**Screening crystals that contain magnesium for a given formation energy**

Calculations with PBEsol in VASP search 10 crystals that contain magnesium for a formation energy of -0.4692 eV/atom, within 0.0900 eV/atom. One candidate is calculated at a time. The volume per atom of every candidate is known from earlier calculations. It is listed in the following table.

```json
[
  {"candidate": "Mg5HgO6 (P-6m2)", "volume per atom (Å³)": 12.38},
  {"candidate": "SrMgO2 (Pnma)", "volume per atom (Å³)": 13.13},
  {"candidate": "MgNbVO6 (Cm)", "volume per atom (Å³)": 11.59},
  {"candidate": "MgZn7O8 (Cm)", "volume per atom (Å³)": 11.86},
  {"candidate": "Mg2NbBiN4 (I-4m2)", "volume per atom (Å³)": 11.94},
  {"candidate": "Mg4Te3Se (P-43m)", "volume per atom (Å³)": 31.44},
  {"candidate": "Mg11Co2 (I-43m)", "volume per atom (Å³)": 18.97},
  {"candidate": "Mg4CuSe5 (I4/mmm)", "volume per atom (Å³)": 19.43},
  {"candidate": "MgSnTe2 (R-3m)", "volume per atom (Å³)": 28.72},
  {"candidate": "MgZnCd2Hg2O6 (Cm)", "volume per atom (Å³)": 15.07}
]
```

The search was guided by earlier results for crystals that contain magnesium. In these, the formation energy is mostly higher where the volume per atom is larger.

The first candidate is Mg4CuSe5. Its formation energy is -0.9765 eV/atom. This is too low. A crystal with a larger volume per atom is next. This is MgSnTe2, with a volume per atom of 28.72 Å³. It gives -0.5310 eV/atom. This crystal is the one sought. The search needed two runs in total.